The target is an elastic constant C13 of 64 GPa within 1 GPa. Candidates are 8 crystals of space group P312, calculated successively with r2SCAN in VASP 6.6.1.

From earlier calculations, the candidates have the following volumes per atom:

\begin{tabular}{lr}
\hline
candidate & volume per atom (Å³) \\
\hline
GaWBiO6 & 12.76 \\
Al10WMo & 15.08 \\
NbPbAsO6 & 13.69 \\
TaPbAsO6 & 13.61 \\
GaBiTeO6 & 12.86 \\
TaAl10W & 15.47 \\
GaBiSO6 & 11.30 \\
GaBiSeO6 & 12.07 \\
\hline
\end{tabular}

Earlier results for crystals of space group P312 show that a larger volume per atom mostly goes with a lower elastic constant C13, which guides the choice.

First, GaBiSeO6 is calculated: 100 GPa. The value is too high. TaAl10W, with a larger volume per atom (15.47 Å³), gives 64 GPa. This crystal fulfils the requirement, and the search is complete after two runs.